The target is a lattice parameter c of 7.459 Å for MgCo6Si3Ge3 (P-6m2), within 0.003 Å. I varied the pressure and calculated each setting with PET-OMAD-S in UPET. The settings available to me are 0, 1.5, 3 and 6 GPa, and nothing in between.

Starting at 0 GPa, I got 7.474 Å. The current value is too high. The relevant fact here is that pressure usually shortens the lattice parameters. Following it, the next setting is 1.5 GPa. That run gives 7.458 Å. This is close enough to 7.459 Å. The search ends after two runs.